Which crystal should we pick? The candidates are 14 crystals that contain gallium. The goal is a minimum direct gap of 0.586 eV, within 0.100 eV. We compute the minimum direct gap of each candidate separately, with r2SCAN in VASP. Before we start, here is the formation energy of each candidate, taken from earlier calculations.

| candidate | structure | formation energy (eV/atom) |
|---|---|---|
| AlGa3SbAs3 | Cm | -0.41 |
| Al3Ga2In2Sb7 | I-4m2 | -0.23 |
| AlGa3Ag4Se8 | C2 | -0.59 |
| GaCuS2 | I-42d | -0.72 |
| AlGaInN3 | P6_3mc | -0.73 |
| Ga4SbAsP2 | P-42m | -0.37 |
| GaInS3 | P6_3/mmc | -0.65 |
| AlGaIn4Sb6 | Cm | -0.23 |
| GaAl3N4 | P3m1 | -1.43 |
| GaIn5As3P3 | P3m1 | -0.37 |
| Al2GaAs2P | P3m1 | -0.60 |
| Ga3AlN4 | Cm | -0.93 |
| Al2GaIn2As5 | R3m | -0.47 |
| ScAl2GaN4 | P3m1 | -1.42 |

Here a rule from crystals that contain gallium helps. As the formation energy goes up, the minimum direct gap mostly goes down in these crystals. We choose accordingly. Candidate one is GaAl3N4, with a result of 3.900 eV. Above the target, so the next candidate should have a higher formation energy. Ga4SbAsP2, at -0.37 eV/atom, gives 0.625 eV. So this is the crystal that matches the target of 0.586 eV. The search ends.